The question considered here is which biaxial strain in the (0001) plane gives CaIn2 (P6_3/mmc) a volume per atom of 26.107 Å³, to within 0.100 Å³. It is answered with r2SCAN calculations carried out in VASP. The set of settings at which calculations were possible is limited to -2.4, -1.2, 0, +1.2 and +2.4 %.

The starting point is 0 %, for which the calculation returns 27.110 Å³.
The value obtained so far is too high. Since stretching a crystal usually gives it more volume, the next run uses -2.4 %, which gives 26.131 Å³.
This value meets the target of 26.107 Å³ within the tolerance, so no further runs are required.